Target: a volume per atom of 20.009 Å³ for La2SeO2 (P-3m1), within 0.020 Å³. To get there, the biaxial strain in the (10-10) plane is changed and each run is calculated in VASP with PBEsol. The available settings are -0.5, 0, +0.5 and +1 %, and no others can be run.

Beginning with 0 %, the value comes out at 20.110 Å³. So far the value is too high. Known from physics: stretching a crystal usually gives it more volume. Next run uses -0.5 % and gives 19.998 Å³. Target reached, and the search ends after two runs. Between the runs, the exact value of 20.009 Å³ would be hit at roughly -0.451 %.